The question for ZrTiN2 (P4/mmm) is this: at which pressure does its maximum zone-centre phonon frequency without LO shift come to 549.22 cm⁻¹, within 1.00 cm⁻¹? Calculations with PET-MAD-S 1.6 in UPET will tell us. Here the choice is limited: a run can be performed at 0, 2, 4 and 8 GPa, and at no other setting.

Our first run is made at 0 GPa and returns 541.29 cm⁻¹. The first run was made at one end of the range of settings, and its value came out too low. Only settings on one side of it are left to try, so we turn next to 4 GPa, which gives 556.34 cm⁻¹. By a linear estimate from the last two runs, the target should lie at about 2.1 GPa. The run at 2 GPa, the nearest setting available, gives 548.87 cm⁻¹. Since this is within the tolerance of the target, the search ends at this point.